### Search over strain along [001] under uniaxial stress for a chosen electronic permittivity of SrTe (rock salt)

The task is to find the strain along [001] under uniaxial stress at which the electronic permittivity of SrTe (rock salt) reaches 5.996, within 0.006. Calculations with PBE in Quantum ESPRESSO answer this. Calculations are available only at -2.4, -1.2, 0, +1.2 and +2.4 %.

At 0 %, the first run gives 5.965. The result is too low. A single run cannot show the direction. The next run is at +2.4 %, and it gives 5.912. The last two runs define a straight line. It meets the target at about -1.4 %. The next run is at -1.2 %, the nearest available setting, and gives 5.995. The target of 5.996 is reached within the tolerance. The search ends after three runs.